### Finding the share of S replaced by Se that gives NbS2 (single layer) a desired mean nearest-neighbour distance

We next determine the share of S replaced by Se that gives NbS2 (single layer) a mean nearest-neighbour distance of 2.4371 Å, within 0.0050 Å, through a series of GFN1-xTB calculations in tblite. Runs are available at 0, 37.5, 62.5, 75 and 100 % and at no other settings.

A first run at 75 % returns 2.4854 Å.

This is too high, and a single run does not tell us which way to go, so we made a second run at 62.5 %. It gives 2.4760 Å.

Following a straight line through the two most recent runs, we expect the target around 11 %. At 0 %, the nearest available setting, we obtain 2.4404 Å.

This is within the tolerance of the target value, so the search ends here after three runs.